The target is a substitution energy of 3.521 eV, within 0.100 eV, among 13 arsenic-doped crystals. Each candidate is calculated in turn with PBEsol, using the unnamed plane-wave code. The table lists the change in volume per atom for each candidate, known from earlier calculations.

\begin{tabular}{lrrr}
\hline
candidate & crystal structure & defect & change in volume (\%) \\
\hline
MoN & P6\_3/mmc & As-doped, cell of 32 atoms & 1.490 \\
Ga2Ag2Te3S & C2 & As-doped, cell of 32 atoms & -1.565 \\
GaN & wurtzite & As-doped, cell of 36 atoms & 1.563 \\
TiTaSi4 & Amm2 & As-doped, cell of 30 atoms & 0.905 \\
ZnAl2O4 & spinel & As-doped, cell of 56 atoms & 1.734 \\
ZnCu2GeS4 & Pmn2\_1 & As-doped, cell of 32 atoms & 0.958 \\
PtSi & Pnma & As-doped, cell of 32 atoms & 1.044 \\
HfNi2Si2 & I4/mmm & As-doped, cell of 45 atoms & 0.398 \\
ZrInAgTe3 & P-1 & As-doped, cell of 36 atoms & -1.553 \\
AuSn & Cmcm & As-doped, −1.5\% biaxial strain in the (11-20) plane, cell of 32 atoms & -0.692 \\
AlIn5Sb2P4 & P3m1 & As-doped, cell of 36 atoms & -1.209 \\
CuAg2PSe4 & I-4 & As-doped, cell of 40 atoms & 1.025 \\
Ag2HgGeTe3S & Cm & As-doped, cell of 32 atoms & 0.768 \\
\hline
\end{tabular}

In earlier results for arsenic-doped crystals, crystals whose change in volume per atom is larger mostly had a higher substitution energy. The search follows this rule within the family.

The first candidate is As-doped ZnCu2GeS4, with a substitution energy of 1.497 eV. With the result too low, As-doped ZnAl2O4 is chosen for its larger change in volume per atom of 1.734 %. It returns 6.468 eV. From a linear estimate the target lies near a change in volume per atom of 1.274 %. Among the candidates left, As-doped MoN at 1.490 % is closest. It returns 3.475 eV. This crystal matches the target of 3.521 eV and is the one that was looked for. The search ends after three runs.